**Locating, among crystals that contain silicon, a crystal of given band gap**

Among 9 crystals that contain silicon, I looked for one with a band gap of 7.6 eV within 0.1 eV, calculating the band gap with LAK in VASP 6.6.1 for one candidate at a time. Before these calculations, I had relaxed all structures with PBEsol.

For all candidates the mean atomic mass is available beforehand. I list it in the following table.

| candidate | mean atomic mass (u) |
|---|---|
| NiPt2IrSi4 (Pm) | 94 |
| ZrSi4C5 (R3m) | 26 |
| PdSi (P2_13) | 67 |
| TiNbSiC (R3m) | 45 |
| SiCO4 (Cc) | 17 |
| MgAg2SiS4 (I-4) | 50 |
| Cr3FeSi4 (R3) | 41 |
| Si5Ge (I-4m2) | 36 |
| Zr3SiO8 (P-4m2) | 36 |

Within crystals that contain silicon, earlier calculations show that the band gap mostly moves against the mean atomic mass, such that a higher mean atomic mass means a smaller band gap. The search followed this trend. The first candidate was Cr3FeSi4, for which I obtained a band gap of 0.0 eV. The value falls short of the target. I therefore chose a candidate with a lower mean atomic mass, namely SiCO4 (17 u), and obtained 7.5 eV. This matches the target of 7.6 eV within the tolerance, so the search ended here after two runs.